A band gap of 3.4 eV, to within 0.2 eV, is the aim of a search among 11 crystals that contain magnesium. Candidates are calculated one at a time with PBEsol in FLEUR. The crystal structures had been relaxed beforehand with r2SCAN. The table below gives the mean atomic mass, which is known beforehand for each candidate.

```
candidate           mean atomic mass (u)
MgS (NiAs type)                    28.18
MgW2O6 (P-31m)                     54.22
MgBe2As2 (P-3m1)                   38.43
BaMg2Sb2 (P-3m1)                   85.89
MgTiN2 (P3m1)                      25.05
MgSiO3 (R3c)                       20.08
Mg2ZrPbO6 (Fm-3m)                  44.30
MgO2 (Pa-3)                        18.77
Ba3MgNb2O9 (P-3m1)                 51.07
Mg5Se4S (Immm)                     46.95
MgF2 (rutile)                      20.77
```

For crystals that contain magnesium, a higher mean atomic mass has mostly been found together with a smaller band gap. The next candidate is chosen on this basis. As the first candidate, MgBe2As2 is calculated, and its band gap comes out as 0.4 eV. The value lies below the target. The next candidate, MgO2, has a lower mean atomic mass (18.77 u) and yields 3.9 eV. From a linear estimate through the last two results, the target corresponds to a mean atomic mass of about 21.58 u. The closest remaining candidate is MgF2, with 20.77 u, which yields 7.0 eV. The value obtained for MgF2 does not follow the expected tendency and moves away from the target. The mean atomic mass alone is thus not decisive, and the search proceeds. As the value is too high, MgS is calculated next, its mean atomic mass being higher at 28.18 u. The result is 3.3 eV. With this result, the search is concluded. This crystal meets the target.